This section looks for an ionisation energy of 4.8 eV among 9 films that contain tellurium, with a tolerance of 0.1 eV. Calculations use r2SCAN+D3(BJ) in the unnamed plane-wave code and are done one by one. Earlier calculations give the mean nearest-neighbour distance for each candidate. These values are listed below.

```
candidate             crystal structure                    film  mean nearest-neighbour distance (Å)
Zn2BeTeSe2(11-20)                  P3m1                   4.0 Å                                2.295
MgZnHgTe3(100)                     Imm2                  11.2 Å                                2.695
Sr5TeSe4(001)                      I4/m                   6.3 Å                                3.095
Zn5Be15Te2S18(11-20)                  –  9 Å, Te at the surface                                2.086
MgZn2Te3(100)                      Imm2                  10.9 Å                                2.629
Zn4CdTe4Se(100)                    Imm2                   6.4 Å                                2.541
Ag2GeTeS2(010)                     Imm2                   5.9 Å                                2.350
GaHgSbTe(11-20)                     R3m                   4.4 Å                                2.637
MgHgTe2(110)                      I-42d                   9.1 Å                                2.754
```

Among films that contain tellurium, earlier results link a larger mean nearest-neighbour distance to a lower ionisation energy in most cases. We use this to choose. We start with MgZnHgTe3(100), which gives 5.4 eV. This is too high. A crystal with a larger mean nearest-neighbour distance is next: Sr5TeSe4(001), with 3.095 Å. It gives 4.8 eV. This meets the target of 4.8 eV. The search ends here.